# Finding the thickness of a film with (110) faces that gives RuSi (CsCl type) a set mean nearest-neighbour distance

The task: find the thickness of a film with (110) faces that gives RuSi (CsCl type) a mean nearest-neighbour distance of 2.4851 Å, within 0.0030 Å. We calculate with SevenNet-0 in SevenNet. The runs exist for 4.1, 8.2, 12.4 and 16.5 Å, and for no other settings.

The search starts at 4.1 Å, with a result of 2.4174 Å.

With the first run placed at the extreme end of the range and its result too low, the search could only move in one direction. 8.2 Å was therefore tried next, giving 2.4379 Å.

The value moves toward the target but stops short. We push on to 12.4 Å. This gives 2.4682 Å.

One step more in the same direction: 16.5 Å. The result is 2.4869 Å.

The result is within the tolerance, so no further run is needed.

The table below gives the runs in the sequence they were made.

```
thickness (Å),mean nearest-neighbour distance (Å)
4.1,2.4174
8.2,2.4379
12.4,2.4682
16.5,2.4869
```